The question is at which biaxial strain in the (001) plane the density of NiCu4Ag2 (I4mm) reaches 9.999 g/cm³, within 0.005 g/cm³, and PBEsol calculations in Quantum ESPRESSO are used to find it. Keep in mind that the available settings are limited to -4.5, -3, -1.5 and 0 %.

A first calculation at 0 % comes out at 9.894 g/cm³. The value so far is too low, and since stretching a crystal usually lowers its density, the next setting to try is -1.5 %, which gives 9.903 g/cm³. The direction was right, but the step was too small. Going further, to -3 %, yields 9.948 g/cm³. Following a linear estimate based on the last two runs, the target lies near -4.7 %. The nearest available choice, -4.5 %, gives 10.001 g/cm³. That meets the target within the tolerance, so we can stop here.